**Searching crystals that contain gallium for a target density**

The task is to find which of 10 crystals that contain gallium has a density of 4.2 g/cm³, within 0.1 g/cm³. We calculate the density for one candidate at a time with LDA in SIESTA. The table below lists the mean atomic mass of each candidate, which is already known.

```
candidate,mean atomic mass (u)
ZnGa (P4/mmm),67.55
AlGaNi2 (Heusler),53.52
GaTe (C2/m),98.66
GaGeTe (R-3m),89.98
GaAs (NiAs type),72.32
GaB2As3 (P3m1),52.68
GaP (wurtzite),50.35
Ga4As3P (Cm),66.83
GaP (zinc blende),50.35
Ga6As4PN (Cm),63.58
```

Earlier results for crystals that contain gallium show that those with a higher mean atomic mass mostly have a higher density. We use this to guide the choice.

First we calculate Ga4As3P and get 5.1 g/cm³. The value is above the target, so we go to a lower mean atomic mass. AlGaNi2, with 53.52 u, gives 7.8 g/cm³. The result for AlGaNi2 breaks the rule of thumb, a reminder that the mean atomic mass is not the only factor. The search continues. We are above the target. The next crystal, GaP (wurtzite), has a lower mean atomic mass (50.35 u) and gives 4.2 g/cm³. This is the crystal we were looking for, so the search stops here.